## A crystal with a chosen maximum atomic spin moment among crystals that contain palladium

Among 13 crystals that contain palladium, we look for a crystal whose maximum atomic spin moment equals 0.45 μB within 0.10 μB. Each candidate is calculated in turn with PBEsol in the unnamed code.

We collect the density of states near the Fermi level of the candidates, taken from earlier calculations, in the following table.

| candidate | structure | DOS within 0.2 eV of the Fermi level (states/eV per atom) |
|---|---|---|
| Ni3Pd | P6_3/mmc | 1.923 |
| MnFeNi3Pd3 | Pmmm | 0.679 |
| Ni3Pd | Fm-3m | 1.619 |
| Mn2Ni3Pd3 | P4mm | 0.994 |
| Ni7Pd | C2/m | 1.613 |
| CoNi2Pd | C2/m | 1.188 |
| CoNi6Pd | P4/mmm | 1.359 |
| CoPd | Pmmm | 0.943 |
| CeCdPd | P-62m | 2.729 |
| Fe4CoNi2Pd | Amm2 | 0.961 |
| Fe5Co4Pd | P4/mmm | 0.732 |
| Ni7Pd | Fm-3m | 1.602 |
| Ni5Pd | C2/m | 1.630 |

In earlier results for crystals that contain palladium, the maximum atomic spin moment is mostly smaller where the density of states near the Fermi level is higher. This guides which candidate we examine next. The first candidate, Ni3Pd (Fm-3m), gives 0.64 μB. Being above the target, this points to a crystal with a higher density of states near the Fermi level, and Ni5Pd, at 1.630 states/eV per atom, yields 0.73 μB. Contrary to the rule of thumb, Ni5Pd lands further from the target, which shows that density of states near the Fermi level is not all that counts. The search goes on. Since the result is too high, the next candidate has a higher density of states near the Fermi level. For Ni3Pd (P6_3/mmc) (1.923 states/eV per atom), we obtain 0.73 μB. Since the result is too high, the next candidate has a higher density of states near the Fermi level. For CeCdPd (2.729 states/eV per atom), we obtain 0.51 μB. This crystal meets the requirement, and no further candidates need checking.